Finding the biaxial strain in the (0001) plane that gives Ge (P6_3/mmc) the wanted mean nearest-neighbour distance

So here's the problem: for Ge (P6_3/mmc), what biaxial strain in the (0001) plane gives a mean nearest-neighbour distance of 2.477 Å, to within 0.003 Å? We'll work it out with PBE calculations in VASP. The set of possible runs is limited to -2.4, -1.2, 0, +1.2 and +2.4 %.

At 0 %, the first calculation comes out at 2.499 Å.

The value so far is too high. We know that stretching a crystal usually moves its atoms apart, so the next setting should lie on the side that corrects this. That points to -1.2 %, which gives 2.478 Å. This result is within the tolerance, which ends the search.